The target is a band gap of 1.365 eV, with a tolerance of 0.060 eV, and the candidates are 9 crystals that contain silicon. Their band gap is calculated individually with PW91+SOC in GPAW. The geometries on which these values rest were obtained by relaxation with PBEsol.

The candidates are listed below with their mean atomic mass, which is known beforehand.

```
candidate           mean atomic mass (u)
Si4Ge3C (P-43m)                    42.78
MgSiN2 (P3m1)                      20.10
SiC (wurtzite)                     20.05
SiGe (zinc blende)                 50.36
Si3GeSn2 (Imm2)                    65.72
Si4GeC3 (P-43m)                    27.63
Si3Ge5Sn2 (C2)                     68.48
Si2Sn (I4/mmm)                     58.29
Si2GeC (P-4m2)                     35.20
```

For crystals that contain silicon, previous calculations indicate that the band gap is mostly smaller where the mean atomic mass is higher. The candidates are selected on this basis.

SiC (wurtzite) is calculated first and gives 2.304 eV.

Since the value is too high, the search moves to a higher mean atomic mass and takes Si2GeC (35.20 u), which yields 0.000 eV.

By a linear estimate, the target corresponds to a mean atomic mass of about 26.22 u. The candidate nearest to this, Si4GeC3 at 27.63 u, yields 0.000 eV.

Since the value is too low, the search moves to a lower mean atomic mass and takes MgSiN2 (20.10 u), which yields 1.622 eV.

For the target of 1.365 eV, the required mean atomic mass lies between 20.10 u and 27.63 u, as follows from the results collected and the rule applied in the search. No untried candidate has a mean atomic mass within these bounds, so the search closes with no match. The closest result was that of MgSiN2, 1.622 eV.